To find the biaxial strain in the (001) plane at which Si11C (Pm) attains an in-plane stress of -2.17 GPa, within 0.20 GPa, we performed a series of PBE calculations with VASP. Since runs are possible only at -1, -0.5, +0.5 and +1 %, the answer is restricted to these values.

We began at +1 %, where the calculation yields 2.07 GPa.

It is known that more stretching needs more tensile stress. As the current result was too high, this pointed to +0.5 % as the next setting, and the run there gave 1.04 GPa.

A straight line through the last two results reaches the target at about -1.06 %. The nearest available setting is -1 %, which gives -2.25 GPa.

This value lies within the tolerance, so the search was complete after three runs.